### Adjusting the share of Zr replaced by Ti to reach a target entropy at 298 K in ZrH2 (I4/mmm)

I looked for the share of Zr replaced by Ti at which ZrH2 (I4/mmm) has an entropy at 298 K of 10.1 J/(K·mol of atoms), allowing 0.2 J/(K·mol of atoms) either way, using PBEsol in Quantum ESPRESSO 7.5. Please keep in mind that the runs are restricted to 0, 25, 75 and 100 %.

The starting point was 0 %, where the result was 11.2 J/(K·mol of atoms).

With the extreme setting of the first run giving too high a result, every remaining candidate lay on a single side of it. Of these, 75 % was tried next, and the calculation returned 9.6 J/(K·mol of atoms).

With the target between the values at 0 % and 75 %, I chose 25 % in between. It gave 10.8 J/(K·mol of atoms).

I was not able to find a setting that reaches the target. The results for 25 % and 75 %, which are adjacent among the available settings, bracket 10.1 J/(K·mol of atoms) without either being within the tolerance. The closest result is that of 75 %, 9.6 J/(K·mol of atoms). On a straight line between the two, the target would be reached at about 54 %.